This section searches 13 crystals of space group Amm2 for one with a minimum optical phonon frequency of 37 cm⁻¹, to within 5 cm⁻¹. Candidates are calculated one at a time with PET-OMat-S in UPET. Earlier calculations provide the bulk modulus of each candidate, and the table below summarises them.

```
candidate,bulk modulus (GPa)
Ga3InSb4,41.56
In5Cu3Sn3Sb,46.82
CuAg11Sn4,72.96
Hf3TiN2,189.91
FeCoB,234.20
CrCoB2,281.81
Fe2CoNiPd2,155.05
Mg4SiGe3,47.93
TaW2MoP4,213.04
Fe3CoCuPd,145.30
Pd5PtSi3,177.73
Al4SbAs2P,63.30
TiMn5Sn2,65.24
```

Earlier results for crystals of space group Amm2 indicate that a higher bulk modulus mostly goes together with a higher minimum optical phonon frequency. The choice of candidates was based on this.

The search begins with Ga3InSb4, for which the calculation gives 31 cm⁻¹.

With the result too low, Mg4SiGe3 is chosen next for its higher bulk modulus of 47.93 GPa. It gives 37 cm⁻¹.

This crystal therefore meets the target of 37 cm⁻¹, and no further candidates need to be examined.